**Adjustment of biaxial strain in the (100) plane to reach a chosen volume per atom for Co3Cu2 (C2/m)**

At which biaxial strain in the (100) plane the volume per atom of Co3Cu2 (C2/m) reaches 10.793 Å³, within 0.010 Å³, is determined below by a series of PBEsol calculations in GPAW. The available runs are restricted to the settings -0.8, 0, +0.8 and +1.6 %.

The search starts at 0 %, where the result is 10.862 Å³.

It is known that stretching a crystal usually gives it more volume. With the present value too high, the appropriate next setting is -0.8 %, and it gives 10.793 Å³. This lies within the tolerance, and the search is complete after two runs.